Crystals that contain oxygen: finding a match for a target band gap

Goal: find, among 16 crystals that contain oxygen, a crystal with a band gap of 3.8 eV, within 0.3 eV. We run r2SCAN in VASP on one candidate at a time. The table below gives the mean atomic mass for all candidates, known in advance.

| candidate | mean atomic mass (u) |
|---|---|
| CaO (zinc blende) | 28 |
| MnO2 (fluorite) | 29 |
| Al2O3 (P2_1/c) | 20 |
| SiO2 (Ima2) | 20 |
| NiO (WC type) | 37 |
| PbO (zinc blende) | 112 |
| MgZn7O8 (P3m1) | 38 |
| Ag2O (Pn-3m) | 77 |
| CsTe2O6 (Fd-3m) | 54 |
| MnO (R-3m) | 35 |
| HfO2 (rutile) | 70 |
| SrMg3O4 (I4/mmm) | 28 |
| GdO (P4mm) | 87 |
| SiO2 (Fddd) | 20 |
| Al2O3 (R-3c) | 20 |
| HfO2 (Pca2_1) | 70 |

Looking at earlier results for crystals that contain oxygen, we see that a higher mean atomic mass usually comes with a smaller band gap. That tells us where to look.

1. First up is MnO: 1.7 eV.
2. This is too low. A crystal with a lower mean atomic mass is next. This is Al2O3 (P2_1/c), with a mean atomic mass of 20 u. It gives 5.2 eV.
3. Too high. Next is MnO2, whose mean atomic mass is higher at 29 u, and it gives 0.0 eV.
4. Too low. Next is CaO, whose mean atomic mass is lower at 28 u, and it gives 3.7 eV.

That does it: CaO gives 3.7 eV, which meets the target of 3.8 eV after four runs.